# Tuning the volume per atom of AlIn3P4 (I-42m) by share of In replaced by Ga

This workflow looks for the share of In replaced by Ga that brings the volume per atom of AlIn3P4 (I-42m) to 21.53 Å³, allowing a deviation of 0.10 Å³, and answers the question with PBE calculations in SIESTA 5.4.2. The available settings are 0, 16.7, 66.7, 83.3 and 100 %, and runs at any other setting are not possible.

The initial run is made at 0 % and returns 25.25 Å³.

With the starting setting at the edge of what is available and its result above the target, the search can only proceed in one direction. It moves to 16.7 %, where the calculation returns 24.57 Å³.

The last step moved the value in the right direction but not far enough, so the next run goes further, to 66.7 %, and gives 22.50 Å³.

From the last two points, a linear estimate places the target at roughly 90 %. The run at 83.3 %, the closest setting on offer, returns 21.86 Å³.

The value approached the target but did not reach it, so the next run is made further along, at 100 %, giving 21.24 Å³.

No available setting meets the tolerance. The target of 21.53 Å³ lies between the results of the neighbouring settings 83.3 % and 100 %, but both miss it by too much. Of the two, 100 % comes closest with 21.24 Å³, and linear interpolation places the target at roughly 92 %.